Among 11 crystals that contain scandium, one with a density within 0.100 g/cm³ of 11.499 g/cm³ is sought. Calculations are performed with PBEsol in Quantum ESPRESSO for a single candidate at a time.

The following table gives the known mean atomic mass for every candidate.

\begin{tabular}{lr}
\hline
candidate & mean atomic mass (u) \\
\hline
ScSb (rock salt) & 83.36 \\
ScAl2Ga3As6 (P3m1) & 63.14 \\
NaScSe2O6 (Pnma) & 32.19 \\
ScPt (CsCl type) & 120.02 \\
Sc3TlB (Pm-3m) & 70.01 \\
SrCaScIrO6 (F-43m) & 46.09 \\
ScPb3B3 (R3m) & 99.86 \\
Y2Sc5InN8 (C222) & 39.34 \\
YScO3 (R-3) & 36.37 \\
YSc4AlN6 (Pm) & 31.65 \\
Cs3ScCl6 (Fm-3m) & 65.64 \\
\hline
\end{tabular}

The choice of candidates is guided by earlier results for crystals that contain scandium, in which a higher mean atomic mass mostly accompanies a higher density.

Starting with Y2Sc5InN8, one obtains a density of 5.376 g/cm³. As the result falls short of the target, the next candidate should have a higher mean atomic mass. ScPt, at 120.02 u, is chosen and yields 11.530 g/cm³. This crystal therefore meets the target of 11.499 g/cm³, and the search concludes after two runs.